Single layers that contain sulfur with a prescribed band gap

Among 16 single layers that contain sulfur, we look for one with a band gap of 1.616 eV, to within 0.040 eV. Candidates are calculated one after another with LAK in VASP 6.6.1.

The table gives the mean nearest-neighbour distance of the candidates, taken from earlier calculations.

```
candidate	mean nearest-neighbour distance (Å)
Pt2SnTe2Se2S2	2.53
Pt2SnTe3SeS2	2.55
Pt2SnTeSe3S2	2.51
InGe2SbS5	2.69
Pt2SnTe4S2	2.58
SrBiS2F	2.58
AlS	2.31
Sc2TeSeS	2.68
AlGa2In3Se3S3	2.51
MoSeS	2.47
BiSbTe2S	2.98
Pt2SnSe4S2	2.49
ScSbTe2S	2.85
PtS2	2.40
Zr2SeS3	2.60
Sn2SeS3	2.61
```

Among single layers that contain sulfur, a larger mean nearest-neighbour distance has mostly gone with a smaller band gap in earlier results. The search uses this as a guide.

InGe2SbS5 is calculated first and gives 1.241 eV. Too low, so a smaller mean nearest-neighbour distance is chosen: Pt2SnTe2Se2S2, at 2.53 Å. Result: 1.595 eV. This crystal meets the target 1.616 eV within the tolerance, so it is the one sought. The search ends after two runs.